**Selecting from crystals of space group P3m1 by effective electron mass**

The task is to find, among 10 crystals of space group P3m1, a crystal whose effective electron mass is 0.81 mₑ, with a tolerance of 0.03 mₑ. Each candidate is calculated in turn using MS2 in VASP 6.6.1.

For each candidate, the band gap is already known from previous calculations. These values are collected below.

| candidate | band gap (eV) |
|---|---|
| Ca2AsCl | 2.03 |
| MgGeN2 | 0.33 |
| Cd4Te2SeS | 0.46 |
| ScAlP2 | 1.94 |
| AlInP2 | 1.80 |
| Si3SnO8 | 3.47 |
| Al2BSb2As | 0.42 |
| Al2GaSb2As | 0.83 |
| GaAlP2 | 1.87 |
| SiSn3O8 | 2.21 |

Earlier results for crystals of space group P3m1 show that those with a larger band gap mostly have a larger effective electron mass. This guides the choice of the next candidate.

1. We start with Al2BSb2As. Its effective electron mass is 0.17 mₑ.
2. Since the value falls short of the target, the next candidate should have a larger band gap. This is Si3SnO8, at 3.47 eV, which yields 0.81 mₑ.

This crystal is therefore the one we were looking for, and no further candidates need checking.